This entry records a search for the biaxial strain in the (001) plane at which Si3GeO8 (C2/m) has a volume per atom of 8.594 Å³, to within 0.010 Å³. All runs use PET-OMat-S in UPET 0.3.1. The accessible settings are limited to 0, +0.8, +1.6 and +2.4 %, and the answer is therefore confined to these values.

Starting at 0 %, the calculation yielded 8.449 Å³. It is known that stretching a crystal usually gives it more volume. As the present value is too low, the search moved to +0.8 %, which gave 8.523 Å³. According to a linear estimate based on the last two runs, the target lies at about +1.57 %. The nearest possible setting is +1.6 %, and it gave 8.599 Å³. This result falls within the accepted tolerance around the target of 8.594 Å³. No further setting was tested.